## A search for a target lattice parameter c of Si5Ge (Imm2) by adjusting the share of Si replaced by As

Calculations with PET-OMat-S in UPET 0.3.1 are used to find the share of Si replaced by As at which Si5Ge (Imm2) has a lattice parameter c of 5.507 Å, to within 0.001 Å. At settings other than 0, 4, 10 and 20 %, no runs could be done.

The first run, at 0 %, gives 5.503 Å. With the first run at the limit of the range and its value too low, only the settings on the far side were left to try. 4 % came next and gave 5.509 Å. The target of 5.507 Å lies between the results for 0 % and 4 %, which are neighbours among the available settings. Neither result is within the tolerance, so the search found no matching setting. The nearest is 4 % at 5.509 Å, and linear interpolation puts the target at about 2.7 %.